To find the share of Zn replaced by Mg that gives Zn4SeS3 (Pmm2) a formation energy of −1.211 eV/atom (within 0.020 eV/atom), I ran GPAW with PBEsol at several settings. Keep in mind that the settings are limited to 0, 25, 50 and 75 %.

The starting point was 50 %, which gave −1.060 eV/atom. That is too high. One run doesn't tell which way to go, so I ran a second one at 0 %. It gave −0.783 eV/atom. A linear estimate from the last two runs puts the target near 77 %. I used 75 %, the closest setting available. The result was −1.204 eV/atom. This lies within the tolerance of the target. The search took three runs.